The goal is a volume per atom of 9.73 Å³ for NaAlO2 (R-3m), within 0.01 Å³. We change the strain along [1-100] under uniaxial stress and calculate the volume per atom with PBE, using VASP. The available settings are -1, -0.5, 0, +0.5 and +1 %. No other values can be used.

First we calculate at 0 %. This gives 9.76 Å³.

The value so far is too high. Since stretching a crystal usually gives it more volume, we move to -0.5 %. It gives 9.73 Å³. At -0.5 % we get 9.73 Å³. This meets the target of 9.73 Å³. It took two runs.